# Searching crystals of space group Cm that contain nitrogen for a given band gap

Which of 14 crystals of space group Cm that contain nitrogen has a band gap of 1.41 eV, within 0.08 eV? I calculate the band gap with PBE in Quantum ESPRESSO 7.5, one candidate at a time. The mean atomic mass of each candidate is already known and is listed below.

\begin{tabular}{lr}
\hline
candidate & mean atomic mass (u) \\
\hline
Sc3GaN4 & 32.58 \\
HfSiGeN4 & 47.89 \\
MgGe2PbN4 & 54.10 \\
HfWN & 125.45 \\
AlGa5SbN5 & 47.28 \\
TaMo5N6 & 62.06 \\
TaNbCN & 74.97 \\
Cr2WMoN4 & 54.98 \\
TaNb2N3 & 68.13 \\
LiSiGeN3 & 24.95 \\
YAl2Ga4InN8 & 40.54 \\
GaIn2BN4 & 45.78 \\
Al6Ga2P7N & 33.26 \\
ScAl4GaIn2N8 & 35.27 \\
\hline
\end{tabular}

Among crystals of space group Cm that contain nitrogen, a higher mean atomic mass mostly goes with a smaller band gap, as earlier results show. This tells me which candidate to try. First I calculate LiSiGeN3, which gives 3.50 eV. That is too high, so I turn to a crystal with a higher mean atomic mass: TaNbCN, whose mean atomic mass is 74.97 u. It gives 0.00 eV. From the last two results, a straight line suggests a mean atomic mass near 54.82 u. I take Cr2WMoN4, the nearest of those left at 54.98 u, and obtain 0.00 eV. Too low, so the next candidate should have a lower mean atomic mass. I pick Sc3GaN4, with 32.58 u, which gives 1.38 eV. That matches the target of 1.41 eV, and I stop after four runs.